Matching a wanted Young's modulus within a set of crystals that contain antimony

Among 11 crystals that contain antimony, one with a Young's modulus of 113.4 GPa, within 5.0 GPa, is sought. Calculations with SevenNet-l3i5 in SevenNet 0.13.0 are run one candidate at a time.

Earlier calculations give the mean nearest-neighbour distance of each candidate. The table lists these values.

| candidate | structure | mean nearest-neighbour distance (Å) |
|---|---|---|
| Ag3Bi2SbS6 | P-3m1 | 2.80 |
| LaSbO4 | Cmc2_1 | 2.06 |
| InBSb2 | R3m | 2.49 |
| VFeCu2Sb2 | P4mm | 2.65 |
| Sr3LiSbO6 | R-3c | 2.17 |
| Ni6BiSb5 | R32 | 2.58 |
| Ca3SbN | Pm-3m | 2.64 |
| Al5GaSb5As | Pm | 2.63 |
| ZnPbSb4O12 | P-31m | 2.06 |
| Li2TaSbO6 | P4/m | 2.06 |
| In5Sb2As2P | Imm2 | 2.69 |

Earlier results for crystals that contain antimony show a trend. Those with a larger mean nearest-neighbour distance mostly have a lower Young's modulus. We use this to guide the choice.

The first candidate is Ca3SbN. Its Young's modulus comes out at 89.7 GPa. Too low. A crystal with a smaller mean nearest-neighbour distance is next. InBSb2 has 2.49 Å and gives 38.9 GPa. InBSb2 does not follow the rule of thumb. Its result lies further from the target, which shows that the mean nearest-neighbour distance is not all that counts. The search continues. Since the value is too low, we move to a smaller mean nearest-neighbour distance. The candidate is LaSbO4 (2.06 Å), which gives 157.8 GPa. A straight line through the last two points suggests a mean nearest-neighbour distance of about 2.22 Å. The candidate left that comes nearest is Sr3LiSbO6, with 2.17 Å. It gives 117.1 GPa. The value fits the target within the tolerance. The search ends after four runs.